# Determination of the biaxial strain in the (0001) plane at which AlGa2As3 (P3m1) attains a given mean nearest-neighbour distance

The question to be answered is at which biaxial strain in the (0001) plane the mean nearest-neighbour distance of AlGa2As3 (P3m1) reaches 2.447 Å, within 0.001 Å. It is answered by calculations with r2SCAN+rVV10 in VASP. The settings at which a calculation may be performed are restricted to -1.5, 0, +1.5 and +3 %.

A first run is made at +3 %, and a value of 2.454 Å is obtained. The next setting is fixed by the observation that stretching a crystal usually moves its atoms apart. As the present value is too high, the run is made at 0 %. It gives 2.447 Å. The result agrees with the target within the tolerance, so the search is stopped after two runs.